### Finding the biaxial strain in the (010) plane that gives TiO2 (Pbcn) a target volume per atom

At which biaxial strain in the (010) plane does the volume per atom of TiO2 (Pbcn) reach 9.90 Å³, within 0.01 Å³? We answer this with Buckingham calculations in LAMMPS. Only -1, -0.5, 0, +0.5 and +1 % can be chosen as settings for a run.

We begin with 0 %, which gives 10.01 Å³.

So far the result is too high. We know that stretching a crystal usually gives it more volume, and this tells us which side to move to. The next setting is -1 %, and it gives 9.90 Å³.

With this, we are within the tolerance of the target, and no further runs are needed.